In this example we ask at which strain along [0001] under uniaxial stress the mean nearest-neighbour distance of Se (P3_221) reaches 2.436 Å, within 0.001 Å. We answer the question with calculations using PBE+D3(BJ) in GPAW 26.7.0. It should be kept in mind that runs are possible at -2, -1, 0, +1 and +2 % and at no other settings.

We begin at 0 % and obtain 2.445 Å. Our result is too high, and we use what is known to decide the next step. As stretching a crystal usually moves its atoms apart, the appropriate setting is −2 %. With it we obtain 2.436 Å. This lies within the tolerance, and we stop the search at this point.